The density of Ta10Si3Ge3 (Fmm2) depends on the strain along [100] under uniaxial stress, and MACE-MPA-0 runs in MACE 0.3.16 are used to find where it reaches 13.47 g/cm³, within 0.01 g/cm³. Calculations can be performed at 0, +0.8, +1.6 and +2.4 % only.

At 0 %, the first run yields 13.56 g/cm³. It is known that stretching a crystal usually lowers its density. As the value so far is too high, +1.6 % is the appropriate next setting. It yields 13.47 g/cm³. This is within the tolerance of the target, and the search ends after two runs.